Step by step: setting the minimum direct gap of WMo3Se8 (Pmm2) with the biaxial strain in the (010) plane

For WMo3Se8 (Pmm2), we want to find the biaxial strain in the (010) plane at which the minimum direct gap comes to 1.00 eV, within 0.01 eV. We answer this with calculations using rev-vdW-DF2 in Quantum ESPRESSO 7.5. Only the following settings are open to us for calculations: -1.5, -0.75, 0, +0.75 and +1.5 %. Any answer must come from one of these.

The search starts at 0 %, where the result is 1.09 eV.

This is too high. From one run alone we cannot tell which way to move, so a second run is made at -1.5 %. It gives 1.00 eV. We have reached 1.00 eV within the tolerance, and the search ends here.